The aim was a mean nearest-neighbour distance of 2.426 Å for Li2S (antifluorite), to within 0.003 Å, by adjusting the biaxial strain in the (001) plane. The calculations used PBEsol in Quantum ESPRESSO. Please keep in mind that only -2, -1, 0, +1 and +2 % can be computed. Intermediate settings are not accessible.

At 0 %, the calculation gives 2.449 Å. Because stretching a crystal usually moves its atoms apart, and the current value is too high, the appropriate next step is -1 %. The run there gives 2.436 Å.

Linearly, the target would be reached at about -1.8 %. The nearest setting available is -2 %, and it yields 2.424 Å. That is close enough to the target of 2.426 Å, and the search concludes after three runs.